We search 13 crystals that contain oxygen for a minimum direct gap of 4.48 eV, allowing a tolerance of 0.10 eV. Each candidate is treated individually with VASP at the PBE level.

Earlier calculations provide the formation energy for every candidate, as summarised in the following table.

| candidate | formation energy (eV/atom) |
|---|---|
| ZrHfSi2O8 (P1) | −3.06 |
| ScZn3InO6 (R3m) | −1.90 |
| Ba2HfSi2O8 (P4bm) | −3.11 |
| ZrHfGe2O8 (Cmm2) | −2.47 |
| Mg4ZrSiO8 (C2/m) | −2.79 |
| TaNb2VO10 (P1) | −2.61 |
| Rb3As5O9 (P31m) | −1.45 |
| YHO2 (Pnma) | −2.66 |
| La2WO6 (I-42m) | −2.97 |
| ZrHfSn2O8 (C2/m) | −2.56 |
| KLaTaInO6 (P4mm) | −2.56 |
| LaNbGe2O6 (Amm2) | −2.20 |
| CaCdC2O6 (R-3) | −1.84 |

As earlier results for crystals that contain oxygen show, candidates whose formation energy is higher usually have a minimum direct gap that is smaller. The search is steered by this trend.

The search starts with ZrHfSn2O8, which gives 2.08 eV. The value lies below the target. The next candidate, Ba2HfSi2O8, has a lower formation energy of −3.11 eV/atom and gives 4.49 eV. Its result meets the target of 4.48 eV, so this is the crystal that was looked for.